The goal is a shortest interatomic distance of 2.844 Å, within 0.004 Å, for CsPbCl3 (cubic perovskite), and the setting we vary is the isotropic strain. All runs use PBEsol in the unnamed code. The settings open to us are -1.23, 0, +1.32 and +1.77 %, and no runs are possible in between.

The search begins at -1.23 %, where the value is 2.775 Å. Our current value is too low. Physics points the way here: stretching the lattice lengthens the bonds. Following that, we moved to +1.32 % and obtained 2.846 Å. With that, the result sits within the tolerance of the target, and the search closes after two runs. An interpolation between the runs places the exact value of 2.844 Å at about +1.248 %.